## Looking among crystals that contain cadmium for a given transverse speed of sound

Among 11 crystals that contain cadmium, we look for one with a transverse speed of sound of 2.30 km/s, to within 0.06 km/s. Each candidate is calculated in turn with PET-OMat-S, using UPET. The following table shows the mean atomic mass, which is known for every candidate.

```
candidate      structure  mean atomic mass (u)
CdO            rock salt                 64.20
Li2CdCo6Si3         Cmmm                 47.01
ZnCd2Hg3Te3S3         Cm                114.25
Cd2HgTe2S           P3m1                118.78
Be4CdSe4S           Imm2                 49.64
Cd6Te3Se2S          P31m                103.94
MgCdHgO3          Cmc2_1                 64.22
Cd5Se4S             Imm2                 91.00
ZnCdO2               R3m                 52.45
InCd2CuS4          I-42m                 66.43
Mg2Zn5CdTe8          R3m                 94.30
```

In earlier results for crystals that contain cadmium, the mean atomic mass and the transverse speed of sound mostly move in opposite directions: a higher mean atomic mass tends to come with a lower transverse speed of sound. This informs which candidate we take.

1. We start with MgCdHgO3, which gives 1.76 km/s.
2. We are below the target, so we move to a lower mean atomic mass and take Li2CdCo6Si3 (47.01 u). The result is 3.39 km/s.
3. Treating the last two results as lying on a straight line, we expect the target near a mean atomic mass of 58.52 u. We take CdO, whose mean atomic mass of 64.20 u is closest, and get 2.34 km/s.

So this is the crystal in question, and no further candidates need to be checked.